How to pick, from lead-doped crystals, a crystal with a chosen change in volume per atom

Our question: among 14 lead-doped crystals, which one has a change in volume per atom of 2.799 %, to within 0.100 %? Each candidate is calculated separately with HSE06 in the unnamed plane-wave code. The table below lists the distance to the site's neighbours of each candidate, taken from earlier calculations.

```json
[
  {"candidate": "HfTi4N4", "crystal structure": "I4/m", "defect": "Pb-doped, cell of 36 atoms", "mean distance to neighbours (Å)": 2.3871},
  {"candidate": "CdAg2GeTe2Se2", "crystal structure": "C2", "defect": "Pb-doped, cell of 32 atoms", "mean distance to neighbours (Å)": 3.0096},
  {"candidate": "Zn2Sn2Sb3As", "crystal structure": "C2", "defect": "Pb-doped, cell of 32 atoms", "mean distance to neighbours (Å)": 2.8409},
  {"candidate": "CuSn2Sb3", "crystal structure": "Cc", "defect": "Pb-doped, cell of 36 atoms", "mean distance to neighbours (Å)": 2.9161},
  {"candidate": "ZnGeAs2", "crystal structure": "I-42d", "defect": "Pb-doped, cell of 40 atoms", "mean distance to neighbours (Å)": 2.6630},
  {"candidate": "AlRu", "crystal structure": "CsCl type", "defect": "Pb-doped, cell of 32 atoms", "mean distance to neighbours (Å)": 2.8006},
  {"candidate": "InPd3", "crystal structure": "I4/mmm", "defect": "Pb-doped, cell of 32 atoms", "mean distance to neighbours (Å)": 2.8612},
  {"candidate": "Sr4SnO6", "crystal structure": "R-3c", "defect": "Pb-doped, cell of 44 atoms", "mean distance to neighbours (Å)": 2.1832},
  {"candidate": "SrCaSb", "crystal structure": "I4/mmm", "defect": "Pb-doped, cell of 30 atoms", "mean distance to neighbours (Å)": 3.4133},
  {"candidate": "BaZnPdSb2", "crystal structure": "P4/nmm", "defect": "Pb-doped, cell of 30 atoms", "mean distance to neighbours (Å)": 2.8335},
  {"candidate": "V", "crystal structure": "bcc", "defect": "Pb-doped, cell of 54 atoms", "mean distance to neighbours (Å)": 2.7846},
  {"candidate": "Ba5Ga5Sn", "crystal structure": "P-6m2", "defect": "Pb-doped, cell of 44 atoms", "mean distance to neighbours (Å)": 3.5545},
  {"candidate": "SiSn6O8", "crystal structure": "F-43m", "defect": "Pb-doped, cell of 30 atoms", "mean distance to neighbours (Å)": 2.2171},
  {"candidate": "Ga4InCu3O8", "crystal structure": "Pmm2", "defect": "Pb-doped, cell of 32 atoms", "mean distance to neighbours (Å)": 2.1509}
]
```

Earlier results for lead-doped crystals show that those with a larger distance to the site's neighbours mostly have a smaller change in volume per atom. We can use this to guide our choice.

First up is Pb-doped ZnGeAs2, for which we obtain 1.658 %. We are below the target, so we go to Pb-doped HfTi4N4, whose distance to the site's neighbours of 2.3871 Å is smaller. This gives 2.803 %. This lies within the tolerance, so the search ends with this crystal.